For PbTe (rock salt), the question is at which pressure the minimum direct gap reaches 0.59 eV, within 0.01 eV. Calculations with WC in Elk answer it one run at a time. These calculations start from structures that had already been relaxed, using PBEsol rather than the method applied here. The calculations can only be carried out at a fixed set of settings, namely 0, 0.5, 1 and 2 GPa.

Starting at 0 GPa, the calculation returns 0.63 eV.

The first run already used a setting at one end of the available range, and its result came out too high. That leaves only settings on one side to try, so the next run uses 1 GPa. It gives 0.58 eV.

This is close enough to the target of 0.59 eV, so the search stops after two runs.